# Ba2CuO2F (R-3m): finding the biaxial strain in the (0001) plane that gives the wanted band gap

Here we look for a biaxial strain in the (0001) plane that brings the band gap of Ba2CuO2F (R-3m) to 4.893 eV. The tolerance is 0.010 eV. The runs use RS-DDH in the unnamed plane-wave code. The crystal structures were relaxed beforehand with a different method, r2SCAN. Pick from -1, 0, +1 and +2 %. Those are the only settings we can run.

At 0 %, the first run gives 4.861 eV.
The result is too low. To see which way to go, we need a second run. At +1 % we get 4.785 eV.
We moved away from the target, so we go the other way. At -1 % we get 4.923 eV.
The settings -1 % and 0 % are neighbours, and the target of 4.893 eV lies between their results. Neither result is within the tolerance, though. The closest is -1 %, with 4.923 eV. A straight line between the two results reaches the target at about -0.5 %.